To locate the biaxial strain in the (110) plane that brings the density of Ca2SiO4 (I4/mmm) to 3.868 g/cm³ (tolerance 0.010 g/cm³), we carried out a series of r2SCAN calculations with VASP 6.6.1. Calculations are available only at the following settings: -1, 0, +1 and +2 %.

The first run, at +2 %, gives 3.723 g/cm³. Because stretching a crystal usually lowers its density, a value that is too low indicates on which side the target lies. The next run was therefore made at 0 % and yielded 3.842 g/cm³. The direction was correct but the step too small, and a further run at −1 % yields 3.902 g/cm³. The search ends without a setting that meets the tolerance. The target of 3.868 g/cm³ falls between the results obtained at −1 % and 0 %, which are adjacent among the available settings. The nearest value, 3.842 g/cm³, belongs to 0 %. A straight line between the two results would reach the target at about −0.4 %.